Using revPBE in VASP, we calculate the density of 12 crystals of space group P6/mmm one after the other until one of them comes within 0.70 g/cm³ of 8.80 g/cm³.

For every candidate we already know the mean atomic mass, as listed below.

| candidate | mean atomic mass (u) |
|---|---|
| La | 138.9 |
| Re | 186.2 |
| Pt | 195.1 |
| Bi | 209.0 |
| Y | 88.9 |
| HfB2 | 66.7 |
| B | 10.8 |
| Lu | 175.0 |
| Si | 28.1 |
| Ba | 137.3 |
| Co | 58.9 |
| Sc | 45.0 |

To choose among the candidates, we relied on a trend seen in earlier results for crystals of space group P6/mmm: a higher mean atomic mass mostly comes with a higher density.

Our first candidate, Re, gives a density of 20.22 g/cm³.

To bring the value down, we take Co, which has a lower mean atomic mass (58.9 u). This gives 9.12 g/cm³.

This crystal is the one the search was after. Finding it took two runs in total.